### Target lattice parameter c for AlGa2P3 (I-4m2): a search over share of P replaced by As

At which share of P replaced by As does the lattice parameter c of AlGa2P3 (I-4m2) come to 16.365 Å, within 0.030 Å? Calculations with r2SCAN, run in the unnamed code, are used to settle this. The available settings are 0, 33.3, 50, 83.3 and 100 %, and runs at any other setting are not possible.

The search begins at 83.3 %, where the calculation gives 16.900 Å.

As the result is too high and the direction of change is not yet known, the workflow tries 50 % next and obtains 16.675 Å.

A straight line through the last two runs reaches the target at about 4 %. The nearest available setting is 0 %, which gives 16.377 Å.

This meets the target within the allowed tolerance, and the search ends with three runs in total.

For reference, the runs described so far are listed below in the order in which they were performed.

```
share replaced (%)   c (Å)
83.3                16.900
50                  16.675
0                   16.377
```